Which of these 12 crystals that contain cobalt has a volume per atom of 15.67 Å³, within 0.20 Å³? We calculate the volume per atom one candidate at a time with LDA in CP2K. This table gives the known mean atomic mass for every candidate.

```
candidate            mean atomic mass (u)
CoNi2 (CdI2 type)                      59
CoAg2Sn (P4/nmm)                       98
VCo2Si2 (I4/mmm)                       45
TiCo2Bi (Heusler)                      94
CoNiP2 (Pmma)                          45
Co3Ni3Sn4Te2S2 (Cm)                    82
CoAgO2 (R-3m)                          50
CoGe (P2_13)                           66
CaCo2SnO6 (R32)                        37
Sc3CoC4 (Immm)                         30
CoNiSi2Ge2 (R3m)                       53
AlCo2Si2 (P-3m1)                       40
```

The choice follows a trend seen for crystals that contain cobalt. Earlier results show that a higher mean atomic mass mostly comes with a larger volume per atom.

1. The first calculation, for CoNi2, gives a volume per atom of 10.10 Å³.
2. The result falls short, so we pick TiCo2Bi, whose mean atomic mass is higher at 94 u. We get 13.94 Å³.
3. Too low. We move to a higher mean atomic mass and take CoAg2Sn, with 98 u, which gives 15.66 Å³.

The search stops with this crystal, since it is the one we were looking for.